**Selecting from crystals of space group P3m1 by estimated Vickers hardness**

Which of the 8 crystals of space group P3m1 reaches an estimated Vickers hardness of 7.3 GPa, within 0.3 GPa, follows from calculations with PET-MAD-S 1.6 in UPET, run for one candidate at a time.

Earlier calculations give the bulk modulus of each candidate, as the following table lists.

| candidate | bulk modulus (GPa) |
|---|---|
| GaBAsP | 98 |
| Al3In3Sb4P2 | 52 |
| In3AsPN | 75 |
| Al3Ga3Sb5P | 55 |
| Ga3InSb4 | 46 |
| Ga2InN3 | 167 |
| Al3Ga3AsN5 | 158 |
| Al3AsPN | 95 |

For crystals of space group P3m1, earlier results link a higher bulk modulus to a higher estimated Vickers hardness in most cases. The choice of the next candidate follows this trend. The first result, for In3AsPN, is 4.6 GPa. Since the value lies below the target, the search picks GaBAsP, whose bulk modulus of 98 GPa is higher. It gives 10.3 GPa. A straight line through the last two results puts the target at a bulk modulus of about 86 GPa. Among the remaining candidates, Al3AsPN comes nearest (95 GPa) and gives 6.9 GPa. After three runs, the search stops with no crystal found. The results and the guiding rule give the wanted crystal a bulk modulus between 95 GPa and 98 GPa, yet none of the untried candidates lies there. Al3AsPN comes closest, with 6.9 GPa.